## Searching films that contain aluminium for a target band gap

Which of 13 films that contain aluminium has a band gap of 1.6 eV, within 0.2 eV? We calculate the band gap for one candidate at a time, using r2SCAN in VASP 6.6.1. Earlier calculations give the mean nearest-neighbour distance for each candidate. They are listed in the table below.

| candidate | crystal structure | film | mean nearest-neighbour distance (Å) |
|---|---|---|---|
| TiAl2(010) | Pmmn | 5.6 Å | 2.7464 |
| Sc4AlN5(010) | Immm | 4.4 Å | 2.1065 |
| AlInAsP(11-20) | P3m1 | 6.2 Å | 2.4072 |
| ScAl3N4(11-20) | P3m1 | 8.0 Å | 1.8692 |
| Al2Cu(100) | I4/mcm | 6.0 Å | 2.4904 |
| ScAlN2(110) | P4/mmm | 10.7 Å | 2.0808 |
| Sc2AlIn2N5(100) | C2/m | 4.6 Å | 2.0813 |
| Al2CO(11-20) | P-6m2 | 5.2 Å | 1.9244 |
| GaAlAs2(100) | Pmn2_1 | 4.0 Å | 2.3855 |
| Al2Si2O7(001) | C2/c | 8.8 Å | 1.6328 |
| Al2O3(100) | C2/m | 11.6 Å | 1.7833 |
| Al2InSb3(100) | Imm2 | 8.9 Å | 2.6906 |
| Al3InBAs5(11-20) | R3m | 7.9 Å | 2.3403 |

Among films that contain aluminium, a larger mean nearest-neighbour distance mostly goes with a smaller band gap. This is known from earlier results. It guided my choice.

Our first candidate is Sc2AlIn2N5(100), with a calculated band gap of 0.0 eV.

The result is below the target. The next candidate should have a smaller mean nearest-neighbour distance. We choose Al2O3(100), at 1.7833 Å. It gives 5.3 eV.

The last two results give a linear estimate of about 1.9913 Å for the mean nearest-neighbour distance. Among those left, Al2CO(11-20) is nearest, at 1.9244 Å. It gives 2.2 eV.

That value is too high. We move to a larger mean nearest-neighbour distance and take ScAlN2(110), whose mean nearest-neighbour distance is 2.0808 Å. The result is 1.7 eV.

This result is within the tolerance, so the search is over. This is the crystal we wanted.